**Matching the volume per atom of AlCo (CsCl type) to a target through the pressure**

Using UPET 0.3.1 and PET-OMAD-S, we sought the pressure at which the volume per atom of AlCo (CsCl type) comes to 10.6 Å³, with a tolerance of 0.1 Å³. Runs are available only at 0, 3, 6 and 12 GPa.

First result: 11.2 Å³, at 0 GPa. So far the result is too high, and pressure lowers the volume per atom. The search therefore moves to 6 GPa, with 10.9 Å³. A linear estimate from the last two runs puts the target at about 12.0 GPa, so we run the closest setting, 12 GPa, and get 10.6 Å³. This lies close enough to the target of 10.6 Å³, and the search is complete after three runs.

The table lists every run above in order.

| pressure (GPa) | volume per atom (Å³) |
|---|---|
| 0 | 11.2 |
| 6 | 10.9 |
| 12 | 10.6 |